Locating a wanted minimum direct gap among crystals that contain nitrogen

This entry identifies which of 9 crystals that contain nitrogen has a minimum direct gap of 0.768 eV, within 0.070 eV. It calculates the minimum direct gap for one candidate at a time with PBE in CP2K 2026.2. The geometries rest on a prior relaxation with PBEsol, a different method from the one used for the values.

The following table lists the mean atomic mass of each candidate, which is already known.

```
candidate	structure	mean atomic mass (u)
Si5GeN8	R-3m	23.2
Sc2AlN3	C2/c	26.5
AlIn5N6	Cm	57.1
Sc4GaN5	C2/m	32.0
AlGa2N3	Imm2	34.7
CsTiCuN2	P-4m2	54.5
Sn2CN4	Aea2	43.6
Ge2N2O	Cc	37.9
Zr2SN2	P-3m1	48.5
```

Among crystals that contain nitrogen, a higher mean atomic mass mostly goes with a smaller minimum direct gap, according to earlier results. The search uses this to choose candidates.

The first result, for AlGa2N3, is 2.454 eV. The value is too high, so AlIn5N6, with a higher mean atomic mass of 57.1 u, comes next and gives 0.201 eV. The result falls short of the target. The search moves to a lower mean atomic mass and takes Zr2SN2 (48.5 u), which gives 1.608 eV. A linear estimate from the last two results places the target near a mean atomic mass of 53.6 u. The closest candidate left is CsTiCuN2, at 54.5 u, which yields 1.083 eV. After four runs, the search stops with no crystal found. The results and the guiding rule give the wanted crystal a mean atomic mass between 54.5 u and 57.1 u, yet none of the untried candidates lies there. CsTiCuN2 comes closest, with 1.083 eV.